Calculations with PBE in VASP were used to find at which pressure the lattice parameter a of AlAs (zinc blende) came to 5.634 Å, within 0.007 Å. Runs were possible only at 0, 2, 4 and 6 GPa.

A first run was made at 0 GPa, giving 5.732 Å. The last value was too high. The next setting, 4 GPa, was taken from the side indicated by the fact that pressure usually shortens the lattice parameters, and the run gave 5.632 Å. Since this lay within the tolerance, the search was complete.